### Finding the biaxial strain in the (0001) plane that gives GaIn3O6 (R3) a chosen density

For GaIn3O6 (R3) I look for the biaxial strain in the (0001) plane at which the density comes to 7.203 g/cm³, within 0.009 g/cm³, using PBEsol calculations in Quantum ESPRESSO. Keep in mind that the only settings I am able to compute are -2.4, -1.6, -0.8 and 0 %.

To start, I take 0 % and get 7.146 g/cm³. I have a value that is too low. Because stretching a crystal usually lowers its density, the next setting to try is -1.6 %, and it yields 7.261 g/cm³. A straight line through the last two runs reaches the target at about -0.79 %. The nearest setting available is -0.8 %, which gives 7.203 g/cm³. This is near enough to 7.203 g/cm³, and the search is finished.